Objective: one of 8 crystals of space group Fdd2 that contain oxygen with a band gap on the k-point mesh of 1.77 eV, to within 0.09 eV. Method: PBE+U in VASP 6.6.1, one candidate per run. Zero stands for any gap under 0.1 eV. For guidance, the already known mean atomic mass of the candidates is tabulated below.

| candidate | mean atomic mass (u) |
|---|---|
| Cr2Co2O7 | 30.4 |
| Rb2NiC2O6 | 31.8 |
| Na2NiGe2O6 | 31.4 |
| K2NiC2O6 | 23.4 |
| Na2CoSi2O6 | 23.4 |
| Na2CoGe2O6 | 31.5 |
| Na2CoSn2O6 | 39.8 |
| Mn2Os2O9 | 48.8 |

Earlier results for crystals of space group Fdd2 that contain oxygen show that a higher mean atomic mass mostly accompanies a smaller band gap on the k-point mesh. This trend guides the choice of candidates.

The first calculation, for Na2CoSi2O6, yields 3.13 eV. The next candidate, Rb2NiC2O6, has a higher mean atomic mass of 31.8 u, chosen because the last result was too high. Its result is 3.11 eV. Since the result is too high, the next candidate has a higher mean atomic mass. Na2CoSn2O6, with 39.8 u, gives 0.78 eV. We find no crystal that meets the criterion. The expected mean atomic mass lies between 31.8 u and 39.8 u, as inferred from the computed values and the rule used to select candidates. None of the candidates not yet computed has a mean atomic mass in that range. The closest computed value, 0.78 eV, belongs to Na2CoSn2O6.